Screening of crystals of space group Pm-3m that contain silicon for a given density

Among 14 crystals of space group Pm-3m that contain silicon, one with a density of 10.857 g/cm³ (tolerance 0.200 g/cm³) is sought. Candidates are calculated one by one using PBE in the unnamed code.

The known mean atomic mass of each candidate is listed below.

| candidate | mean atomic mass (u) |
|---|---|
| Si | 28.1 |
| Si2F3 | 22.6 |
| Si3SnSe4 | 64.9 |
| Si4P | 28.7 |
| IrRu3Si | 104.7 |
| Ru4Si3 | 69.8 |
| RbSr3AlSi3 | 57.4 |
| Sc4Si | 41.6 |
| Nb4Si | 79.9 |
| Zr3SiO | 63.6 |
| BaY3Si | 86.4 |
| ZrSi6 | 37.1 |
| KSi3I | 50.1 |
| MnSi6 | 31.9 |

For crystals of space group Pm-3m that contain silicon, earlier results link a higher mean atomic mass to a mostly higher density. The next candidate is chosen on that basis.

The first candidate is Si2F3. Its density comes out as 2.455 g/cm³.

The result is too low. IrRu3Si, with a higher mean atomic mass (104.7 u), follows and gives 10.907 g/cm³.

This crystal meets the target, and no further candidates need to be checked.